Search among crystals that contain titanium for a crystal with the wanted Young's modulus

Among 13 crystals that contain titanium, we look for one whose Young's modulus equals 79 GPa, within 10 GPa, calculating one candidate after another with PET-OMat-S in UPET.

From earlier calculations, the volume per atom of every candidate is already known:

```
candidate   structure  volume per atom (Å³)
Ti2PdPtGe4         Pm                 16.98
Hf2TiRuN4        Pmmm                 10.81
BaLiTiH6        F-43m                 13.97
TiNbS4         P2_1/c                 19.66
TiW3Si8          Immm                 13.75
HfTi2N           Cmmm                 14.90
Ti2HgSn          Pmmm                 19.05
Ti2SiTe6         C2/m                 28.80
Zr2TiN3          Immm                 11.37
ZrHfTiN3         I4mm                 11.29
Ti2MoCN2         P3m1                  9.95
Ti2MnPbO6          R3                 12.10
ZrTiPt2Si2     Pmn2_1                 15.78
```

For crystals that contain titanium, earlier results indicate that the volume per atom and the Young's modulus mostly move in opposite directions. The search therefore picks candidates by their volume per atom. The first candidate is ZrHfTiN3, with a Young's modulus of 349 GPa. To bring the result down toward the target, we choose a larger volume per atom: TiNbS4 with 19.66 Å³, giving 117 GPa. Since the value is too high, the next choice is Ti2SiTe6, with a larger volume per atom of 28.80 Å³. The calculation returns 28 GPa. After three runs, the search stops without a crystal that meets the target of 79 GPa. The trend in the results and the guiding rule point to volume per atom between 19.66 Å³ and 28.80 Å³. No remaining candidate lies in that interval. TiNbS4 comes closest, with 117 GPa.